Goal: a lattice parameter c of 6.14 Å for YAl3N4 (Cm), within 0.06 Å, by tuning the share of N replaced by P. Calculations: vdW-DF-C09 in SIESTA. Runs are possible at 0, 25, 50, 75 and 100 % and at no other setting.

Run 1 at 100 %: 7.00 Å.

My starting point was already at the end of the range, and the result there was too high. That leaves only one direction to go, so the next run was 50 %, which gave 6.12 Å.

Close enough to 6.14 Å. Search done.